**Setting the minimum direct gap of GaIn3P4 (P-4m2): a search over biaxial strain in the (001) plane**

Calculations with PBE+D3(BJ)+SOC in SIESTA determine the biaxial strain in the (001) plane at which GaIn3P4 (P-4m2) has a minimum direct gap of 0.71 eV, to within 0.01 eV. Structures: relaxed with PBE prior to these calculations. Runs are available only at -1.6, -0.8, 0, +0.8 and +1.6 %.

Run 1 at +0.8 % yields 0.65 eV. Since the value is too low and a single run gives no direction, the next run is at +1.6 %. Result: 0.59 eV. By a linear estimate the target lies at about 0.00 %. The next run is at the nearest available setting, 0 %: 0.68 eV. A straight line through the last two runs reaches the target at about -0.53 %. The nearest available setting, -0.8 %, gives 0.71 eV. The target was 0.71 eV. This result is within tolerance, and the search stops here.